Target: a band gap of 2.90 eV (within 0.10 eV) among 9 crystals that contain magnesium. Candidates are calculated one at a time with PBEsol using GPAW.

For each candidate, the volume per atom is known from earlier calculations:

```
candidate          volume per atom (Å³)
MgTiF6 (R-3)                      14.28
Mg3ZnSe2S2 (Cmm2)                 23.37
Mg4Te3Se (P-6m2)                  24.36
BaCaMg4Bi4 (P2/m)                 31.56
MgZn3Cl8 (Immm)                   20.76
Mg6AsP3 (R-3m)                    21.87
Mg2Hg2Te3S (Pmm2)                 31.13
Mg5In3 (P3m1)                     23.18
Mg8Se3S5 (P3m1)                   23.84
```

The candidates are crystals that contain magnesium. Earlier results for crystals that contain magnesium indicate that a larger volume per atom mostly comes with a smaller band gap, and this guides which candidate is tried. The search begins with Mg8Se3S5, whose band gap comes out at 2.59 eV. Too low: the search moves to a smaller volume per atom, choosing Mg5In3 (23.18 Å³). The result is 0.00 eV. Mg5In3 does not follow the rule of thumb, and the volume per atom evidently is not all that matters. The search goes on. The next candidate, MgTiF6, has a smaller volume per atom of 14.28 Å³ and gives 4.69 eV. The result exceeds the target. Next is MgZn3Cl8, whose volume per atom is larger at 20.76 Å³, and it gives 2.95 eV. This crystal is the one that was looked for. No further candidates are checked.